The question was at which strain along [1-100] under uniaxial stress the mean nearest-neighbour distance of GaInSeS (P-6m2) would reach 2.502 Å, within 0.001 Å. Calculations with PBE+D3(BJ) in VASP 6.6.1 were used to answer it. Only the settings -3, -2, -1 and 0 % were open to calculation.

The value obtained in the first run, at 0 %, was 2.510 Å.

Because stretching a crystal usually moves its atoms apart, and the value up to this point was too high, −1 % was taken as the next setting. It yielded 2.502 Å.

The result was therefore close enough to the target of 2.502 Å, and no further runs were made.